Calculations with r2SCAN+rVV10 in the unnamed code are carried out on 12 crystals of four elements, one at a time, to find one with a band gap of 0.92 eV, within 0.06 eV. Prior to these calculations, all structures were relaxed with PBEsol. The table below gives the known mean atomic mass of every candidate.

\begin{tabular}{lrr}
\hline
candidate & structure & mean atomic mass (u) \\
\hline
In3Ni5AgAu7 & Amm2 & 132.8 \\
Li2Mg2BiAs & Pmm2 & 57.7 \\
ZnHgPb2S4 & Cm & 101.1 \\
Sr2ReGeO6 & P-3m1 & 53.0 \\
HfSi4PbN8 & Pm & 43.6 \\
HfTiSi4N8 & Pm & 32.2 \\
MgCdTeS & Pmm2 & 74.1 \\
La2LuAlO6 & P4/mmm & 57.6 \\
Pd2Pt2Si3Ge & Pm & 95.0 \\
Mg2CoIr5B2 & P4/mbm & 109.0 \\
Co2CuAgSn4 & P2/m & 95.5 \\
AlIn2Cu3O6 & C2/m & 45.3 \\
\hline
\end{tabular}

Previous calculations on crystals of four elements show a tendency for the band gap to be smaller when the mean atomic mass is higher. This tendency informs the choice of the next candidate.

1. The first candidate is HfSi4PbN8, whose band gap comes out as 1.32 eV.
2. As the result is too high, a candidate with a higher mean atomic mass is taken next. For Li2Mg2BiAs (57.7 u), the calculation gives 0.00 eV.
3. On a linear estimate from the last two results, the target corresponds to a mean atomic mass of about 47.9 u. The candidate nearest to this is AlIn2Cu3O6, at 45.3 u, and the calculation gives 0.95 eV.

The value agrees with the target of 0.92 eV within the tolerance, so this crystal is the one being looked for.